## The elastic constant C44 of crystals of space group P6_3/mmc and the search for a wanted value

Among 14 crystals of space group P6_3/mmc, the task is to identify a crystal whose elastic constant C44 equals 13.5 GPa within 1.0 GPa. Each candidate in turn is calculated with SevenNet-0 in SevenNet.

Earlier calculations give the mean nearest-neighbour distance for each candidate, as shown in the following table.

```
candidate  mean nearest-neighbour distance (Å)
Zr2TaC                                    2.49
Mn2Mo                                     2.45
Ag2AuSn3                                  2.88
Na2Se                                     2.98
ZrW3C2                                    2.30
TiMo2N                                    2.30
CeNiAs                                    2.61
Na2Te                                     3.20
Zr2SnC                                    2.52
AlInSe3                                   2.58
Na2S                                      2.85
CaAgAs                                    2.81
Sr2Ge                                     3.33
Ni2AuSn3                                  2.60
```

Earlier results for crystals of space group P6_3/mmc indicate that a larger mean nearest-neighbour distance mostly goes together with a lower elastic constant C44. The choice of candidates was based on this.

Starting with CaAgAs, the calculated elastic constant C44 is 19.9 GPa.

Since the result lies above the target, the next candidate should have a larger mean nearest-neighbour distance. This is Na2Se, with 2.98 Å, and its calculation gives 13.6 GPa.

At 13.6 GPa, Na2Se falls within the tolerance, and it is taken as the answer. In all, two runs were needed.